**Finding the shear strain between [11-20] and [0001] that gives ScGaN2 (P3m1) a target minimum direct gap**

This search asks at which shear strain between [11-20] and [0001] the minimum direct gap of ScGaN2 (P3m1) reaches 3.99 eV, within 0.01 eV. B3LYP calculations in VASP 6.6.1 answer it. The calculations start from structures already relaxed with PBEsol. A run is possible at 0, +1.8, +3.6 and +5.4 %, and at no setting in between or beyond.

A first run at 0 % returns 4.08 eV. A value that is too high at the outermost setting leaves only one direction open. The search therefore tries +3.6 % next and obtains 4.03 eV. A straight line through the two latest runs hits the target at roughly +6.5 %. At +5.4 %, the nearest available setting, the result is 3.99 eV. That matches the target of 3.99 eV within the tolerance, and the search ends after three runs.